The goal is the biaxial strain in the (001) plane that brings the density of WMoO6 (P4mm) to 5.427 g/cm³, within 0.008 g/cm³. We calculate with r2SCAN in VASP. The data set contains runs at -1, 0, +1 and +2 % only.

We start at 0 % and obtain 5.544 g/cm³. The current value is too high, and stretching a crystal usually lowers its density. The search therefore continues with +1 %, where it finds 5.489 g/cm³.

From a linear estimate through the last two points, the target lies near +2.1 %. We take +2 %, the nearest setting, and get 5.425 g/cm³. The result is close enough to the target, and no further run is needed.

The table below lists every run described above, in the order we made them.

```
strain (%)  density (g/cm³)
0                     5.544
1                     5.489
2                     5.425
```